The question addressed here is what biaxial strain in the (001) plane gives KLaTi2O6 (P4/mmm) a volume per atom of 11.63 Å³, to within 0.04 Å³. Each step is a calculation with PBEsol, carried out in VASP 6.6.1. The available settings are limited to -2.4, -1.2, 0, +1.2 and +2.4 %.

Starting at 0 %, the value obtained is 11.79 Å³. The value so far is too high. Since stretching a crystal usually gives it more volume, the next run used -2.4 %, which gave 11.45 Å³. The last two runs, joined by a straight line, point to about -1.1 %. Taking the nearest available setting, -1.2 %, gives 11.61 Å³. The result falls within the tolerance, which completes the search.